# Locating a crystal with a set transverse speed of sound among crystals of space group C2/m that contain copper

Task: find which of 11 crystals of space group C2/m that contain copper has a transverse speed of sound of 3.07 km/s, within 0.04 km/s. The transverse speed of sound is calculated for one candidate at a time with PET-OMat-S in UPET. Starting point: volume per atom per candidate, from earlier calculations.

| candidate | volume per atom (Å³) |
|---|---|
| Al4Cu5Ir | 14.044 |
| V2Co3Cu3 | 11.532 |
| InCo2CuO4 | 11.016 |
| Co2Cu | 11.169 |
| Ba3Cu2As4 | 27.975 |
| Ni2Cu5 | 11.425 |
| InCuSe2 | 21.410 |
| NiCu2Pt | 12.570 |
| Al3Ni2Cu3 | 12.581 |
| In2NiCu | 18.190 |
| ZnCuS2 | 17.065 |

Among crystals of space group C2/m that contain copper, a larger volume per atom has mostly gone with a lower transverse speed of sound in earlier results, and the search uses this to choose the next candidate.

Ba3Cu2As4 is calculated first and gives 2.07 km/s.

Since the result is below target, In2NiCu is chosen for its smaller volume per atom of 18.190 Å³. It gives 2.12 km/s.

Below target. The next candidate, InCo2CuO4, has a smaller volume per atom of 11.016 Å³ and returns 3.09 km/s.

This is the crystal that was looked for, and the search ends.